**Selecting from films with (001) faces by ionisation energy**

Using LDA in GPAW 26.7.0, the ionisation energy is calculated for candidates from 10 films with (001) faces in turn until one lies within 0.1 eV of 8.4 eV. The crystal structures were relaxed with PBE before these calculations.

Earlier calculations give the band gap for every candidate, as shown in the following table.

| candidate | crystal structure | film | band gap (eV) |
|---|---|---|---|
| GeO2(001) | Pa-3 | 7.1 Å | 1.343 |
| SiO2(001) | P4_12_12 | 10.7 Å | 3.580 |
| ScAlN2(001) | – | 9 Å, Al at the surface | 0.443 |
| CdSb(001) | Pbca | 8.7 Å | 0.645 |
| HfO2(001) | P2_1/c | 5.3 Å | 3.976 |
| ZnWO4(001) | P2/c | 10.0 Å | 3.108 |
| KSbS2(001) | C2/c | 14.8 Å | 1.309 |
| MgTi2O5(001) | Cmcm | 5.1 Å | 2.571 |
| MgGeO3(001) | C2/c | 10.3 Å | 2.080 |
| PbS(001) | rock salt | 9.0 Å | 0.865 |

In earlier results for films with (001) faces, the band gap and the ionisation energy mostly rise together: a larger band gap comes with a higher ionisation energy. This is used to select candidates. The first candidate is GeO2(001), with an ionisation energy of 8.1 eV. The value falls short of the target, so the search moves to a larger band gap. MgGeO3(001), at 2.080 eV, gives 7.0 eV. For MgGeO3(001), the result departs from the rule of thumb and moves away from the target. Factors besides band gap play a role here. The search proceeds. To bring the value up, ZnWO4(001) is calculated next, with a larger band gap of 3.108 eV. It yields 8.1 eV. On a linear estimate, the target corresponds to a band gap of about 3.388 eV. Among the candidates not yet tried, SiO2(001) is closest with 3.580 eV. Its result is 8.4 eV. This is within the tolerance. The search ends after four runs with this crystal.